**Share of Te replaced by Se and the formation energy of GaTe (single layer)**

We seek the share of Te replaced by Se at which GaTe (single layer) has a formation energy of −0.426 eV/atom, within 0.010 eV/atom. The answer comes from PBE calculations in VASP. Only the settings 0, 33.3, 66.7, 83.3 and 100 % are available for runs.

The first run, at 100 %, gives −0.579 eV/atom. The search started from an extreme setting. That run gave a value that was too low. All remaining settings therefore lie on one side. The next choice was 83.3 %, which gave −0.538 eV/atom.

The last two runs define a straight line. It meets the target near 38 %. The nearest setting we can use is 33.3 %, which gives −0.427 eV/atom. This is close enough to the target of −0.426 eV/atom. The search stops here.